The task is to find a biaxial strain in the (001) plane for Ti2W (I4/mmm). At that biaxial strain in the (001) plane, the volume per atom should be 15.927 Å³, within 0.020 Å³. Calculations with PBEsol in VASP answer this. The settings at which a calculation may be performed are restricted to -1.5, -0.75, 0, +0.75 and +1.5 %.

The search begins at 0 %. There the value is 16.024 Å³. So far the result was too high. It is known that stretching a crystal usually gives it more volume. That pointed to -0.75 % as the next setting. The run gave 15.931 Å³. The target is met within the tolerance. That ends the search after two runs.